# Y4MgScOs2 (R-3m): setting the volume per atom by pressure

The task for Y4MgScOs2 (R-3m) is to find the pressure that brings its volume per atom to 21.365 Å³, within 0.050 Å³, using PBE calculations in VASP 6.6.1. We can run at 0, 1.5, 3 and 4.5 GPa, with nothing in between.

The search starts at 3 GPa, which gives 21.690 Å³.

Because pressure lowers the volume per atom, a value that is too high means stepping toward 4.5 GPa. Result: 21.363 Å³. This meets the tolerance. Search finished.